This section records a search for the thickness of a film with (100) faces at which the ionisation energy of YSc2InN4 (I-4m2) equals 3.620 eV to within 0.008 eV. All runs used PBEsol in Quantum ESPRESSO. Only the settings 4.6, 6.9, 9.3 and 11.6 Å are open to calculation here.

I started at 9.3 Å, which gives 3.776 eV. The value is too high. With a single run the direction is not yet clear, so I tried 11.6 Å next, which gives 3.777 eV. The step took the result away from the target, so I tried 4.6 Å instead, which gives 3.623 eV. The result meets the target of 3.620 eV within the tolerance, so the search ends after three runs.